Going through films that contain oxygen for one with the wanted ionisation energy

We want a crystal with an ionisation energy of 4.4 eV, within 0.1 eV, from a list of 9 films that contain oxygen. Method: r2SCAN+D3(BJ)-ATM, program: unnamed code, one candidate per run. The crystal structures were relaxed beforehand with r2SCAN. Below is the band gap per candidate, as found in earlier calculations.

| candidate | crystal structure | film | band gap (eV) |
|---|---|---|---|
| KNa2AsO4(100) | I-42m | 5.7 Å | 4.003 |
| TiO2(11-20) | P6_222 | 6.7 Å | 3.162 |
| LiNbO2(11-20) | P6_3/mmc | 5.7 Å | 0.204 |
| ScIn2Cu3O6(010) | C2/m | 9.8 Å | 0.864 |
| LiNbO3(001) | C2/c | 4.9 Å | 3.430 |
| ZrHf3O8(100) | Cmmm | 6.8 Å | 4.561 |
| MgZn4O5(110) | I4/mmm | 6.4 Å | 1.659 |
| AlInCu2O4(10-10) | P-3m1 | 5.3 Å | 0.875 |
| LaYO3(10-10) | R32 | 6.9 Å | 3.235 |

In earlier results for films that contain oxygen, those with a larger band gap mostly showed a higher ionisation energy. So we lean on the band gap when choosing.

Starting with AlInCu2O4(10-10): 4.9 eV.

The last result is above the target, so the search moves to a smaller band gap. LiNbO2(11-20), with 0.204 eV, gives 2.8 eV.

Linear estimate: a band gap of about 0.715 eV. The nearest remaining candidate is ScIn2Cu3O6(010) at 0.864 eV, which gives 4.4 eV.

That settles it: this is the crystal we were looking for.